Target: a transverse speed of sound of 1.7 km/s, within 0.1 km/s. Candidates: 11 crystals that contain magnesium. Method: PET-OMat-S in UPET, one candidate per run.

The table lists the volume per atom of each candidate, taken from earlier calculations.

| candidate | structure | volume per atom (Å³) |
|---|---|---|
| GdMgIr4 | F-43m | 17.53 |
| MgMnTe2 | P-3m1 | 25.79 |
| MgCuSb | half-Heusler | 20.18 |
| Ca3Mg3N4 | P2/m | 16.18 |
| MgTiO3 | R-3 | 10.55 |
| Mg8Si3Ge | Pm-3m | 21.60 |
| MgCdSeS | Pmm2 | 26.41 |
| MgHgSe2 | P-4m2 | 28.83 |
| Mg3Be2CdTe6 | Cm | 30.48 |
| Mg2Re2O7 | Fd-3m | 11.80 |
| Mg2SnO4 | Imma | 11.98 |

Earlier results for crystals that contain magnesium show that a larger volume per atom mostly goes with a lower transverse speed of sound. This guides the choice.

First, MgCdSeS: the transverse speed of sound is 2.1 km/s.

Since the value is too high, we try MgHgSe2. Its volume per atom of 28.83 Å³ is larger. The result is 1.7 km/s.

This crystal is the one sought, and the search stops.